# Looking through films that contain arsenic for the target electron affinity

This search covers 12 films that contain arsenic. The aim is an electron affinity of 4.03 eV, within 0.03 eV, calculated with PBE+D4 in VASP, one crystal after another. We take structures that were relaxed beforehand with PBEsol, not with the method of these calculations. For each candidate, the band gap is already known from earlier calculations. The table collects these values.

| candidate | crystal structure | film | band gap (eV) |
|---|---|---|---|
| GaInAsP(11-20) | P3m1 | 6.1 Å | 0.80 |
| In3Sb2As(010) | Imm2 | 6.8 Å | 0.26 |
| AlBBiAs(11-20) | R3m | 7.9 Å | 0.45 |
| LiInAsCl(11-20) | R3m | 4.2 Å | 2.18 |
| Ga3Sb2As(100) | I-4m2 | 8.4 Å | 0.45 |
| InAs(110) | – | 9 Å, As at the surface | 0.87 |
| In2SbAs(110) | – | 9 Å, Sb at the surface | 0.64 |
| In2AsP(11-20) | R3m | 6.3 Å | 0.48 |
| In2AsN(110) | – | 9 Å, N at the surface | 0.16 |
| GaIn2SbAs2(11-20) | P3m1 | 8.6 Å | 0.88 |
| GaAlAs2(11-20) | P3m1 | 6.0 Å | 0.84 |
| GaAs(11-20) | wurtzite | 6.0 Å | 0.84 |

The choice follows a trend from earlier results: in films that contain arsenic, the band gap and electron affinity mostly move in opposite directions, so a larger band gap points to a smaller electron affinity.

1. Ga3Sb2As(100) goes first, with an electron affinity of 4.08 eV.
2. Since the value is too high, we try In2AsP(11-20), which has a larger band gap (0.48 eV). Result: 4.53 eV.
3. In2AsP(11-20) breaks the expected trend and moves the value away from the target. We note that the band gap is not everything and continue. We need a lower value and turn to GaIn2SbAs2(11-20), with a larger band gap of 0.88 eV. It returns 3.91 eV.
4. A straight line through the last two results puts the target at a band gap of about 0.80 eV. Of the candidates left, GaInAsP(11-20) comes nearest (0.80 eV) and gives 4.47 eV.
5. Too high. We pick InAs(110) with a larger band gap of 0.87 eV and obtain 4.02 eV.

This is the crystal we want, and the search ends.